### Search among crystals of three elements for a specified volume per atom

To find which of 14 crystals of three elements reaches a volume per atom of 22.27 Å³ (within 1.00 Å³), candidates were run one by one with PBE in VASP.

Already available for all candidates is the mean atomic mass, shown below.

\begin{tabular}{lrr}
\hline
candidate & structure & mean atomic mass (u) \\
\hline
Be3Ga3C2 & P-6m2 & 32.53 \\
Mg3CdS2 & P4/mmm & 41.57 \\
HfVO4 & F-43m & 48.90 \\
Mg3Te2O & P-6m2 & 57.35 \\
WTe3Cl2 & P-6m2 & 106.26 \\
V3AlN4 & Pm-3m & 29.48 \\
Sc3B2Sb & P-6m2 & 46.37 \\
Sc4GeSe & P4/m & 55.24 \\
Na2Hf2Cd & P-6m2 & 103.07 \\
Sc3BN2 & P6mm & 28.95 \\
La3Si2O & P6/mmm & 81.48 \\
Be3CdS2 & Pc & 33.93 \\
Y2SiO & P-4m2 & 55.47 \\
Ta3PbO & P4/mmm & 153.21 \\
\hline
\end{tabular}

Guided by earlier results for crystals of three elements, where a higher mean atomic mass mostly came with a larger volume per atom, the search picks candidates accordingly. First up is Y2SiO, at 20.75 Å³. The value is below target. A higher mean atomic mass should help, so Mg3Te2O (mean atomic mass 57.35 u) was run next and gives 22.82 Å³. At 22.82 Å³, Mg3Te2O satisfies the target in two runs.